The task is to find, among 8 crystals of space group Pmmn that contain oxygen, one with a band gap of 1.955 eV, to within 0.100 eV. Each candidate is calculated separately with PBEsol in SIESTA.

The table below lists the formation energy of each candidate, taken from earlier calculations.

| candidate | formation energy (eV/atom) |
|---|---|
| BaFe2S2O | -1.257 |
| Ta2O5 | -2.969 |
| Nb2O5 | -2.762 |
| SrFe2S2O | -1.257 |
| CaFe2S2O | -1.233 |
| Fe2PbS2O | -0.595 |
| NaTa3O8 | -2.873 |
| MgZnO2 | -2.208 |

Within crystals of space group Pmmn that contain oxygen, the band gap has mostly been smaller where the formation energy is higher, according to earlier results. This rule, limited to crystals of space group Pmmn that contain oxygen, steers the choice of candidates.

The first candidate is CaFe2S2O, with a band gap of 0.000 eV. Since the result lies below the target, we turn to a crystal with a lower formation energy. This is Nb2O5, at -2.762 eV/atom, and it gives 1.916 eV. This crystal is the one that was looked for, so the search ends here.